One candidate at a time, the electron affinity of 13 films with (11-20) faces is calculated with PBE in SIESTA 5.4.2 until one comes to 4.281 eV, within 0.060 eV.

Earlier calculations give the band gap of each candidate:

| candidate | crystal structure | film | band gap (eV) |
|---|---|---|---|
| CdZnS2(11-20) | R3m | 7.9 Å | 2.2 |
| LaCuO2(11-20) | – | 8 Å, La at the surface | 2.3 |
| MgSnAs2(11-20) | R3m | 8.7 Å | 0.5 |
| ScGaIn2O6(11-20) | P-6m2 | 3.4 Å | 2.1 |
| In2AsP(11-20) | R3m | 6.4 Å | 0.7 |
| Cd5Se2S3(11-20) | R3m | 8.5 Å | 1.7 |
| InCuSeS(11-20) | R3m | 6.0 Å | 0.4 |
| MgZn4S5(11-20) | R3m | 5.8 Å | 3.0 |
| In3SbP2(11-20) | P3m1 | 4.4 Å | 1.6 |
| Al3Ga2AsP4(11-20) | R3m | 7.9 Å | 1.3 |
| Al3GaSb4(11-20) | R3m | 8.8 Å | 0.8 |
| GaInSbAs(11-20) | P3m1 | 8.7 Å | 1.0 |
| Al4Sb2AsP(11-20) | R3m | 8.4 Å | 0.9 |

Earlier results for films with (11-20) faces show that those with a larger band gap mostly have a smaller electron affinity. This guides the choice.

1. The first candidate is In3SbP2(11-20), with a calculated electron affinity of 3.488 eV.
2. This is too low, so the next candidate has a smaller band gap: Al3GaSb4(11-20), with 0.8 eV. It gives 3.841 eV.
3. To bring the value up, InCuSeS(11-20) is taken next, with a smaller band gap of 0.4 eV. It gives 4.473 eV.
4. The straight line through the last two results reaches the target at a band gap of about 0.5 eV, and MgSnAs2(11-20) (0.5 eV) is closest among those left. It gives 4.502 eV.
5. Against expectation, MgSnAs2(11-20) moved the result away from the target. The band gap is a rough guide only. To bring the value down, In2AsP(11-20) is taken next, with a larger band gap of 0.7 eV. It gives 4.253 eV.

This is the crystal that was looked for, after five runs.